For Sn (diamond), we look for the strain along [110] under uniaxial stress that gives a mean nearest-neighbour distance of 2.822 Å, to within 0.001 Å. Each run is a PBEsol calculation in Quantum ESPRESSO 7.5. We can carry out runs at -3, -2, -1 and 0 % and at no other settings.

Starting at -2 %, we find 2.816 Å. So far the value is too low. Physics gives a clear hint here: stretching a crystal usually moves its atoms apart. Following that hint, we move to 0 % and obtain 2.827 Å.

Drawing a straight line through the last two results, we expect the target at roughly -0.9 %. We run at -1 %, the closest available setting, and obtain 2.822 Å. That is close enough to the target of 2.822 Å, so we stop.